Which of 11 crystals that contain zirconium reaches a Young's modulus of 267.8 GPa, within 8.0 GPa? We compute candidates one by one using PET-MAD-S 1.6 in UPET. For each candidate, the formation energy is already known from earlier calculations. The table collects these values.

| candidate | structure | formation energy (eV/atom) |
|---|---|---|
| Zr4HfNb2N7 | C2/m | −1.7275 |
| Zr2Ti2NbN5 | C2/m | −1.7912 |
| Zr4SiC3 | P6_3/mmc | −0.9808 |
| ZrWS2 | Pmm2 | −0.8729 |
| ZrHfN2 | P3m1 | −1.9502 |
| Zr2Nb3C2N3 | I4mm | −1.2203 |
| Zr2Ta3NbSn2 | Pm | −0.1835 |
| ZrHf2NbN4 | Cmmm | −1.7419 |
| Zr3Mo3Bi2 | R32 | −0.0112 |
| ZrTa5Au2 | P-4m2 | −0.0771 |
| ZrZn3 | Fm-3m | −0.2222 |

For crystals that contain zirconium, earlier results link a higher formation energy to a lower Young's modulus in most cases. That guides which candidate comes next.

1. The calculation for ZrTa5Au2, our first pick, gives 144.3 GPa.
2. We need a higher value and turn to Zr4SiC3, with a lower formation energy of −0.9808 eV/atom. It returns 263.5 GPa.

The result meets the target of 267.8 GPa, so this crystal is the answer.